Calculations with MEAM in LAMMPS 22 Jul 2025 are used to find the share of Ni replaced by Cu at which the longitudinal speed of sound of Ni (fcc) equals 5.149 km/s to within 0.050 km/s. Only the settings 0, 25, 50, 75 and 100 % were available for the runs.

Starting at 50 %, the calculation gives 5.400 km/s. Since the value is too high and one run alone cannot show the direction, a second run follows at 75 %, giving 5.128 km/s. This is within the tolerance, so the search ends here.